Among 10 point defects in crystals that contain germanium, a crystal with a substitution energy of 0.91 eV, within 0.09 eV, is sought. The candidates are calculated individually with r2SCAN in GPAW 26.7.0. Earlier calculations provide the change in volume per atom for every candidate, as given in the following table.

```
candidate  crystal structure                      defect  change in volume (%)
Si5Ge2C                  I-4  Mg-doped, cell of 32 atoms                 1.797
AlGeP                   P3m1  In-doped, cell of 24 atoms                 1.925
Si5Ge2C3                  Cm   P-doped, cell of 30 atoms                -0.262
Ru4Si3Ge                  R3  In-doped, cell of 32 atoms                 1.456
Si2Ge                   P3m1   P-doped, cell of 24 atoms                -0.844
Si7Ge                  P-43m  Sn-doped, cell of 32 atoms                 1.468
SiGe                wurtzite  Bi-doped, cell of 36 atoms                 2.051
Si4GeC3                P-43m  As-doped, cell of 32 atoms                -0.715
WMoSi3Ge                P4mm  Pb-doped, cell of 24 atoms                 6.103
CdGeP2                 I-42d  Se-doped, cell of 32 atoms                 1.719
```

The selection is guided by a trend seen in earlier results for point defects in crystals that contain germanium: those with a larger change in volume per atom tend to have a higher substitution energy. The search starts with Se-doped CdGeP2, and the result is 2.62 eV. The value lies above the target. Moving to a smaller change in volume per atom, the next choice is P-doped Si5Ge2C3 (change in volume per atom: -0.262 %), with the result 0.32 eV. The result is too low, so a crystal with a larger change in volume per atom is taken next: In-doped Ru4Si3Ge, with a change in volume per atom of 1.456 %. It gives 1.34 eV. The search ends without a match. Based on the results so far and the rule guiding the search, the wanted crystal should have a change in volume per atom between -0.262 % and 1.456 %, yet none of the untried candidates falls in that range. The closest result was that of In-doped Ru4Si3Ge, at 1.34 eV.